Our target is a lattice parameter c of 12.375 Å for WMo (R-3m), with a tolerance of 0.004 Å. The setting we vary is the pressure, and each run uses PET-OMAD-S in UPET. Calculations are available only at the following settings: 0, 3, 6 and 12 GPa.

The search begins with a run at 12 GPa, which gives 12.340 Å. The current value is too low. Since pressure usually shortens the lattice parameters, the next setting has to lie on the side that corrects this, which is 6 GPa. It gives 12.375 Å. The result is within the tolerance, which ends the search.